# A target bulk modulus among crystals of two elements

Which of 14 crystals of two elements has a bulk modulus of 93.89 GPa, within 8.00 GPa? We calculate the bulk modulus for one candidate at a time with LDA in the unnamed code. The table below summarizes what earlier calculations give for the volume per atom of each candidate.

| candidate | structure | volume per atom (Å³) |
|---|---|---|
| LiPd7 | Fm-3m | 13.81 |
| BN | P-6m2 | 8.66 |
| AuPt | CsCl type | 15.67 |
| VPt3 | Cu3Au type | 14.19 |
| ScRh | CsCl type | 15.68 |
| TaCu | WC type | 14.53 |
| AlAs | wurtzite | 22.29 |
| Mg2Ge | antifluorite | 20.70 |
| Zn2Ge | antifluorite | 16.80 |
| Zn2Si | antifluorite | 15.83 |
| AlFe7 | I4/mmm | 10.56 |
| LaH2 | fluorite | 14.31 |
| Si3C | P-4m2 | 14.28 |
| TaC | P6_3/mmc | 12.62 |

Earlier results for crystals of two elements show that those with a larger volume per atom mostly have a lower bulk modulus, which helps guide the choice here. First up is BN, which gives 143.25 GPa. That is too high, so we turn to a crystal with a larger volume per atom: AlFe7, whose volume per atom is 10.56 Å³. It gives 228.37 GPa. Contrary to expectation, AlFe7 takes us further from the target. The volume per atom is evidently not the whole story, and the search continues. Since the result is above the target, the next candidate should have a larger volume per atom. We pick Zn2Ge (16.80 Å³), which gives 79.82 GPa. A linear estimate from the last two results points to a volume per atom near 16.21 Å³. The nearest remaining candidate is Zn2Si, at 15.83 Å³, which yields 90.42 GPa. That settles it: this is the crystal the search set out to find.